The task is to find the biaxial strain in the (0001) plane that brings the band gap of AlBP2 (P3m1) to 0.46 eV, within 0.01 eV. Calculations with PBEsol in VASP 6.6.1 answer it. We restrict the search to -1, 0, +1 and +2 %, since the setup allows runs at these settings only.

The first result is 0.31 eV, at 0 %. We are below the target, but one result cannot show the direction. A second run at +2 % gives 0.46 eV. This lies within the tolerance, and the search closes after two runs.